We seek the pressure at which CaO (rock salt) has a density of 3.42 g/cm³. A deviation of 0.01 g/cm³ is accepted. The density is calculated with rigid-ion Morse, using LAMMPS. Calculations are available only at the following settings: 0, 4, 8 and 12 GPa.

A first calculation at 8 GPa yields 3.62 g/cm³. The current value is too high. We recall that pressure raises the density. This points to 0 GPa as the next setting, and the calculation gives 3.42 g/cm³. This lies within the tolerance of the target, so the search ends.